This section records a search for the pressure at which the lattice parameter a of TiAl2CoNi2 (Amm2) equals 3.993 Å to within 0.003 Å. All runs used MS2 in VASP 6.6.1. The answer has to come from runs at 0, 4, 8 and 12 GPa, as I cannot run at any other setting.

My first run was at 0 GPa, and the result is 4.035 Å. The current value is too high. From physics, pressure usually shortens the lattice parameters. The next setting is therefore 4 GPa, and there the value is 4.013 Å. The linear estimate from the last two runs is about 7.6 GPa. I used 8 GPa, the nearest setting available, and it gives 3.993 Å. With this result the search is finished, after three runs in total.